Find the biaxial strain in the (100) plane for which the strain normal to the plane of GaInSbP (Pmm2) equals 2.8 %, within 0.3 %. The calculations use SevenNet-0 and run in SevenNet. Calculations are available only at -2.4, -1.2, +1.2 and +2.4 %.

The first run is at +2.4 %. It gives -2.4 %. The value so far is too low. We know that a crystal that is stretched in a plane usually gets thinner across it. So the next setting is +1.2 %, on the side this points to. It gives -1.2 %.

The last two runs define a straight line. On it, the target lies at roughly -2.8 %. The closest setting we can use is -2.4 %, which gives 2.9 %. This is within the tolerance, so the search ends.

The next table sums up every run described above. The order is the order of the runs.

| strain (%) | normal strain (%) |
|---|---|
| 2.4 | -2.4 |
| 1.2 | -1.2 |
| -2.4 | 2.9 |